The question here is at which strain along [010] under uniaxial stress the density of Co2RuO4 (Imma) reaches 6.36 g/cm³, within 0.01 g/cm³. We answer it with CHGNet 0.3.0 calculations in the chgnet package. The available settings are -2, -1, 0, +1 and +2 %, and no others can be run.

Our first run is at 0 %, with a result of 6.40 g/cm³. We know that stretching a crystal usually lowers its density. With the current value too high, that points toward +1 %, which comes out at 6.39 g/cm³.

Right direction, but still short of the target. We continue to +2 % and get 6.36 g/cm³. This is close enough to the target of 6.36 g/cm³, which ends the search after three runs.

Every run from the steps above, in order:

| strain (%) | density (g/cm³) |
|---|---|
| 0 | 6.40 |
| 1 | 6.39 |
| 2 | 6.36 |